For SiSnC2 (P-4m2), the biaxial strain in the (100) plane is varied until the in-plane stress comes to −1.7 GPa within 0.4 GPa, with each run calculated by PET-OMat-S in UPET. For now, the runs are limited to the settings -1, -0.5, +0.5 and +1 %.

At +1 %, the first result is 3.8 GPa. Our value at this stage is too high, and more stretching needs more tensile stress. The next setting is therefore +0.5 %, with a result of 1.9 GPa. Next, −0.5 % is chosen as the setting nearest to −0.45 %, where a straight line through the last two runs meets the target. It gives −1.9 GPa. Here the result falls within the tolerance around the target −1.7 GPa, and the search ends.